**Locating a chosen effective electron mass within crystals that contain fluorine**

This section describes how I searched 8 crystals that contain fluorine for an effective electron mass of 3.767 mₑ (within 0.100 mₑ), computing the effective electron mass for each candidate in turn with PBE+U in SIESTA 5.4.2. The band gap of each candidate is known from earlier calculations and is listed below.

```
candidate	band gap (eV)
Cs2CuSbF6 (P4/mmm)	0.33
HfNF (half-Heusler)	3.85
CsKMnF6 (F-43m)	3.31
CsRbMnHgF6 (P4_2/mmc)	1.35
RbKNiF6 (F-43m)	2.26
CsNaMnF6 (F-43m)	3.22
VF2 (rutile)	1.97
LiCrF4 (I4_1/amd)	1.84
```

I picked the next candidate using a trend seen in earlier results for crystals that contain fluorine, where those with a larger band gap mostly also have a larger effective electron mass.

The first candidate is LiCrF4, whose effective electron mass comes out as 2.366 mₑ. The value is below the target. Moving to a larger band gap, I calculated CsKMnF6, whose band gap is 3.31 eV, and found 4.342 mₑ. A straight line through the last two results puts the target at a band gap of about 2.88 eV. Of the remaining candidates, CsNaMnF6 comes nearest (3.22 eV), and it gives 3.810 mₑ. The search therefore ends here, with this crystal as the one sought.